# Locating a desired transverse speed of sound among crystals that contain germanium

The aim was to identify which of 11 crystals that contain germanium had a transverse speed of sound of 2.1 km/s within 0.1 km/s. Candidates were calculated one after the other with PBEsol in VASP.

The volume per atom of each candidate, known from earlier calculations, is listed below.

| candidate | structure | volume per atom (Å³) |
|---|---|---|
| BaAlGeH | P3m1 | 20.7 |
| Si2GeSnO8 | Cmm2 | 9.3 |
| TiSi4GeN8 | F-43m | 9.0 |
| SiGe2SnO8 | Imm2 | 9.7 |
| MgHgGe2As4 | I-4 | 24.9 |
| GeSn3S4 | R3m | 23.3 |
| MgGeO2 | R-3m | 11.2 |
| Si5Ge2C | P-42m | 17.7 |
| V4Co4Si3Ge | P-43m | 13.0 |
| Cs2Ge2O3 | R-3m | 23.2 |
| MgAl2GeN4 | I-4 | 11.1 |

Earlier results for crystals that contain germanium showed that those with a larger volume per atom mostly had a lower transverse speed of sound. This trend guided the choice of candidates.

For Si2GeSnO8, calculated first, the transverse speed of sound came out as 5.1 km/s.

To lower the result, we selected Cs2Ge2O3, whose volume per atom of 23.2 Å³ was larger, and obtained 2.1 km/s.

This crystal was therefore identified as the one sought, and the search ended after two runs.